At which share of Y replaced by Hf does the density of Y (hcp) reach 10.98 g/cm³, within 0.40 g/cm³? Calculations with PBEsol in GPAW answer this. Calculations are available only at 0, 25, 50, 75 and 100 %.

The search starts at 50 %. This gives 8.71 g/cm³. This lies below the target. To find the direction, a run at 100 % follows. It yields 13.65 g/cm³.

A linear estimate from the last two runs puts the target near 73 %. The closest setting is 75 %, which gives 11.11 g/cm³. This is within the tolerance, and the search ended.

A full list of the runs follows. The table keeps the order in which they were made.

```
share replaced (%)  density (g/cm³)
50                             8.71
100                           13.65
75                            11.11
```